The task is to find the strain along [0001] under uniaxial stress at which the density of Mg2Zn2CdO5 (R3m) reaches 4.933 g/cm³, within 0.006 g/cm³. We answer this with PET-OMAD-S calculations in UPET. The available settings are -3, -1.5, 0, +1.5 and +3 %. Calculations at any other setting cannot be requested.

The search begins with a run at 0 %, which gives 4.886 g/cm³. The current value is too low. Since stretching a crystal usually lowers its density, the next setting has to lie on the side that corrects this, which is -1.5 %. It gives 4.915 g/cm³. From a straight line through the last two points, the target should lie near -2.4 %. The nearest setting we can use is -3 %, and it gives 4.944 g/cm³. The target of 4.933 g/cm³ lies between the results for -3 % and -1.5 %, which are neighbouring settings, but neither result is within the tolerance. The closer of the two is -3 %, with 4.944 g/cm³. A straight line between the two results reaches the target at about -2.4 %.

The following table gives each run from the steps above, in the order in which they were made.

\begin{tabular}{lr}
\hline
strain (\%) & density (g/cm³) \\
\hline
0 & 4.886 \\
-1.5 & 4.915 \\
-3 & 4.944 \\
\hline
\end{tabular}